Setting the biaxial strain in the (001) plane for a given strain normal to the plane of SrSc2HfO6 (Imm2)

This page records a search for the biaxial strain in the (001) plane that gives SrSc2HfO6 (Imm2) a strain normal to the plane of 1.1 %, within 0.1 %. All runs were made with PBEsol in the unnamed plane-wave code. No settings other than -1.5, -0.75, +0.75 and +1.5 % are accessible for the runs.

A starting run at +1.5 % yields -1.1 %. Because a crystal that is stretched in a plane usually gets thinner across it, a value that is too low indicates on which side the next setting should lie. The setting +0.75 % was taken and yielded -0.5 %. Linear estimation from the last two runs points to about -1.25 %, so -1.5 % is used as the nearest setting. This yields 1.1 %. With this, the target of 1.1 % is met within the tolerance, and the search is ended.